### The biaxial strain in the (001) plane that gives AlGa6SbAs6 (Cm) a chosen in-plane stress

This entry records a search for the biaxial strain in the (001) plane at which AlGa6SbAs6 (Cm) attains an in-plane stress of 1.000 GPa to within 0.200 GPa, using PBEsol in GPAW 26.7.0. For this question the available runs cover -1.6, -0.8, +0.8 and +1.6 % only.

Starting at +1.6 %, the calculation gives 1.881 GPa.
The value so far is too high, and since more stretching needs more tensile stress, the next setting to try is −0.8 %, which gives −1.021 GPa.
By a linear estimate from the last two runs, the target should lie near +0.87 %. Using the closest available setting, +0.8 %, gives 0.961 GPa.
The result lies within the allowed deviation from the target, so the search ends after three runs.